### Search over strain along [001] under uniaxial stress for a wanted volume per atom of SrO2 (Cmcm)

Calculations with PBEsol in VASP 6.6.1 were used to find the strain along [001] under uniaxial stress at which SrO2 (Cmcm) has a volume per atom of 17.28 Å³, within 0.01 Å³. The settings at which runs are possible are limited to 0, +0.75, +1.5 and +2.25 %.

First, a run at 0 % was made, giving 17.13 Å³. So far the value is too low. The next setting, +0.75 %, was picked on the side indicated by the fact that stretching a crystal usually gives it more volume, and it gave 17.20 Å³. A straight line through the last two results gives about +1.61 % for the target. The nearest available setting is +1.5 %, which gave 17.28 Å³. This agrees with the target of 17.28 Å³ within the tolerance. In total, three runs were made.